Task: among 15 crystals that contain yttrium, locate one whose band gap lies within 0.10 eV of 1.65 eV. Each candidate gets its own r2SCAN+rVV10 calculation in VASP 6.6.1. The structures come from an earlier relaxation with PBEsol, a different method from the one used here.

The table below gives the mean atomic mass, known in advance, for each candidate.

| candidate | structure | mean atomic mass (u) |
|---|---|---|
| YScAl2N4 | Pmm2 | 30.5 |
| Y2Al3GaN6 | P1 | 34.4 |
| Y4Mg2GeSb3 | Amm2 | 84.2 |
| LuYMg | C2 | 96.1 |
| YIn2Cu3O6 | C2/m | 50.4 |
| Y2SbP | P4/mmm | 82.6 |
| YIn3O6 | R3 | 52.9 |
| Y4Mg2Ge3Sb | Amm2 | 74.4 |
| YPb2 | Cmce | 167.8 |
| YCu | CsCl type | 76.2 |
| Y2ScGaN4 | R3m | 43.6 |
| YGaIn2N4 | I4/mmm | 55.5 |
| YScTa2O8 | P2 | 52.0 |
| YRe2SiB | Cmcm | 100.0 |
| YSc2In2N5 | Cm | 47.8 |

For crystals that contain yttrium, earlier results link a higher mean atomic mass to a smaller band gap in most cases. That guides which candidate comes next.

YCu goes first, with a band gap of 0.00 eV. Since the value is too low, we try Y2Al3GaN6, which has a lower mean atomic mass (34.4 u). Result: 2.72 eV. A straight line through the last two results puts the target at a mean atomic mass of about 50.8 u. Of the candidates left, YIn2Cu3O6 comes nearest (50.4 u) and gives 1.38 eV. We fit a straight line to the last two results and find a mean atomic mass of about 47.2 u. Among the rest, YSc2In2N5 (47.8 u) is nearest. It gives 1.61 eV. This crystal is the one the search looks for, so it stops here.